## Locating a chosen formation energy among crystals of space group Pmm2 that contain molybdenum

Which of 12 crystals of space group Pmm2 that contain molybdenum has a formation energy of -0.5448 eV/atom, within 0.0400 eV/atom? To find out, the formation energy is calculated with PBEsol in VASP for one candidate at a time.

Each candidate has a volume per atom known from earlier calculations. These values appear in the following table.

```
candidate    volume per atom (Å³)
TiMoC2                     10.346
TaPt2Mo                    15.385
TiTa2MoSi4                 15.092
ZrNb2MoO8                  10.208
Ti3MoSi2Ge2                15.050
NbCr2MoN4                   9.099
Ti2WMoSi4                  14.326
TaCr2MoN4                   9.132
TaNbMo2P4                  14.818
VCr2MoN4                    8.502
TiCr2MoN4                   8.723
Ti3V2MoN6                   9.124
```

Previous results for crystals of space group Pmm2 that contain molybdenum indicate that a larger volume per atom mostly comes with a higher formation energy. Candidates are chosen with this in mind.

We begin with TaNbMo2P4, which gives -0.9033 eV/atom. Below the target as it is, this result calls for a crystal with a larger volume per atom. The choice falls on TaPt2Mo, with 15.385 Å³, which gives -0.5288 eV/atom. That matches the target of -0.5448 eV/atom within the tolerance, so this is the crystal that was looked for.